The task is to find the biaxial strain in the (0001) plane at which HoB2 (P6/mmm) has a mean nearest-neighbour distance of 2.1233 Å, give or take 0.0030 Å. We use PBE in the unnamed code and try one setting after another. Only -2, -1, 0, +1 and +2 % are available as settings for the runs, and any answer must be chosen from among them.

Our first calculation, at +1 %, yields 2.1696 Å. Because the current value is too high, we need to push it the other way. Here a basic physical fact helps: stretching a crystal usually moves its atoms apart. Following it, we choose -1 % and obtain 2.1395 Å. If we draw a straight line through the two most recent results, it meets the target near -2.1 %. We therefore run at -2 %, the closest available setting, and get 2.1246 Å. The result lies within the tolerance, which means the search is finished. Reaching 2.1233 Å took three runs.